Finding the isotropic strain that gives PbO2 (rutile) the wanted energy above the undeformed crystal

The task here is to find the isotropic strain at which PbO2 (rutile) has an energy above the undeformed crystal of 27 meV/atom, allowing 2 meV/atom either way. The calculations use PBE in the unnamed code. The settings at which I am able to carry out runs are +0.6, +1.2, +1.8, +2.4 and +3 %.

A run at +1.2 % comes first, and it yields 7 meV/atom. My result is too low at this point. Since the energy rises as the crystal is deformed further, the next setting should be +1.8 %. It gives 15 meV/atom. The direction was right and the step too small. At +3 %, further on, the value is 39 meV/atom. Somewhere between +1.8 % and +3 % the target must be reached, so I run +2.4 % next. The result is 26 meV/atom. That is close enough to the target of 27 meV/atom, and I stop after four runs.